The question was which of 11 crystals that contain gallium has a band gap of 4.62 eV, within 0.10 eV. We calculated the band gap for one candidate at a time with HSE06@PBE in GPAW. Before these calculations, all structures had already been relaxed with PBE.

For each candidate, the mean atomic mass was known beforehand:

```
candidate           mean atomic mass (u)
Al2GaP3O12 (C2)                       23
Al2Ga3AsP4 (Imm2)                     46
GaN (rock salt)                       42
Al2Ga5InN8 (Cm)                       39
AlGa3InN5 (Cm)                        42
YAlGaN3 (Imm2)                        38
AlGa3O6 (R32)                         33
Al5GaSb5P (Pm)                        70
Ga5InP6 (Cm)                          54
Al2GaAs3 (P3m1)                       58
AlGaIn2N4 (P222_1)                    48
```

Earlier results had shown that, for crystals that contain gallium, the mean atomic mass and band gap mostly move in opposite directions, a higher mean atomic mass going with a smaller band gap. This informed the choice.

We started with GaN, which gave 1.40 eV. Since the result was too low, we chose AlGa3O6, with a lower mean atomic mass (33 u). Its result was 4.62 eV. The result was within the tolerance, and the search ended with this crystal.